## Determination of the share of Sc replaced by Al at which ScN (rock salt) attains a prescribed longitudinal speed of sound

This problem asks for the share of Sc replaced by Al that brings the longitudinal speed of sound of ScN (rock salt) to 11.60 km/s, within 0.09 km/s. Each run is a PBE calculation in VASP. A run may be performed at each of the settings 0, 25, 50, 75 and 100 %, but at no other setting.

At 75 %, the first calculation yields 10.84 km/s.

This value is too low. Since a single run does not show in which direction to move, a second run is made at 25 %. It gives 10.00 km/s.

The result moved away from the target. The next run is therefore made at 100 %, on the other side, and gives 11.56 km/s.

This result is acceptable within the tolerance, which ends the search.

A complete list of the runs, given in the order in which they were performed, is provided in the table below.

```
share replaced (%),longitudinal speed of sound (km/s)
75,10.84
25,10.00
100,11.56
```